## Finding the number of layers at which HfS2 (CdI2 type) reaches a target band gap

We look for the number of layers at which HfS2 (CdI2 type) has a band gap of 0.982 eV. A difference of 0.007 eV is allowed. The runs use LDA in Quantum ESPRESSO. The crystal structures were relaxed beforehand with PBE+D3(BJ). The available settings are 1, 2, 3 and 4 layers. Runs at any other setting are not possible.

The first run, at 3 layers, gives 0.948 eV. The result is too low, and one run cannot tell us which way to move. At 1 layer we get 1.070 eV. The target lies between the results at 1 layer and 3 layers. So we try 2 layers, which lies between them. It gives 0.985 eV. This meets the target. The search is over after three runs.

The following table collects the runs described above. The first run made is at the top.

| layers | band gap (eV) |
|---|---|
| 3 | 0.948 |
| 1 | 1.070 |
| 2 | 0.985 |